## Screening films that contain hafnium for a chosen density of states near the Fermi level

Which of 10 films that contain hafnium has a density of states near the Fermi level of 0.177 states/eV per atom, within 0.020 states/eV per atom? To answer this, the density of states near the Fermi level was calculated one candidate at a time using r2SCAN in the unnamed plane-wave code.

From earlier calculations, the mean nearest-neighbour distance is available for every candidate, as shown in the following table.

<table>
<tr><th>candidate</th><th>crystal structure</th><th>film</th><th>mean nearest-neighbour distance (Å)</th></tr>
<tr><td>HfMoCN(11-20)</td><td>P3m1</td><td>5.9 Å</td><td>2.073</td></tr>
<tr><td>Hf4CuAuPt2(110)</td><td>–</td><td>9 Å, Au at the surface</td><td>2.755</td></tr>
<tr><td>BaHfAs2(11-20)</td><td>R-3m</td><td>6.0 Å</td><td>2.788</td></tr>
<tr><td>HfNbO4(010)</td><td>Pmmn</td><td>3.6 Å</td><td>1.973</td></tr>
<tr><td>Hf2TiC3(001)</td><td>I4/mmm</td><td>13.5 Å</td><td>2.191</td></tr>
<tr><td>Th3HfNi4(100)</td><td>–</td><td>14 Å, Hf at the surface</td><td>2.689</td></tr>
<tr><td>HfTi3N4(010)</td><td>C2/m</td><td>7.6 Å</td><td>2.024</td></tr>
<tr><td>ZrHfN2(110)</td><td>P4/mmm</td><td>9.1 Å</td><td>2.211</td></tr>
<tr><td>HfTiNbN3(010)</td><td>Imm2</td><td>6.5 Å</td><td>2.114</td></tr>
<tr><td>ScZrHf2Si4(100)</td><td>–</td><td>11 Å, Sc at the surface</td><td>2.601</td></tr>
</table>

Earlier results for films that contain hafnium show that those with a larger mean nearest-neighbour distance mostly also have a higher density of states near the Fermi level, and this trend was used to guide the choice of candidates. Starting with ScZrHf2Si4(100), the density of states near the Fermi level comes out as 0.410 states/eV per atom. Since the result is too high, I chose a crystal with a smaller mean nearest-neighbour distance next, namely ZrHfN2(110) (2.211 Å), and it gives 0.408 states/eV per atom. This is too high, so the next candidate should have a smaller mean nearest-neighbour distance: HfNbO4(010), with a mean nearest-neighbour distance of 1.973 Å, which gives 0.186 states/eV per atom. As this falls within the allowed deviation from 0.177 states/eV per atom, this crystal is the one that was sought, and the search stopped here.